We look for the biaxial strain in the (001) plane at which the strain normal to the plane of Ti3SiO8 (C2/m) reaches 1.4 %, within 0.2 %, using PET-OMat-S+D3(BJ) in UPET. We can run at -2, -1, +1 and +2 % only.

A first run at +2 % returns −2.3 %. So far the result is too low. Given that a crystal that is stretched in a plane usually gets thinner across it, −1 % is the natural next step, and it gives 1.0 %. Still short of the target, though in the right direction, we continue to −2 % and get 2.2 %. Since 1.4 % falls between the results for the neighbouring settings −2 % and −1 %, and neither is within the tolerance, the search stops here. The nearer result is that of −1 %, 1.0 %. A straight line between the two reaches the target at roughly −1.3 %.